I looked for the biaxial strain in the (010) plane that brings the density of Ga3InO6 (Cm) to 5.62 g/cm³, within 0.01 g/cm³, using PET-OMat-S in UPET 0.3.1. Only -0.5, 0, +0.5 and +1 % are available as settings for the runs, so intermediate values can't be checked directly.

I started at 0 % and got 5.66 g/cm³. As the value is too high and stretching a crystal usually lowers its density, the search shifts to +0.5 %. That run gave 5.62 g/cm³. That sits within the tolerance of the target, so no further runs are needed. Total: two runs.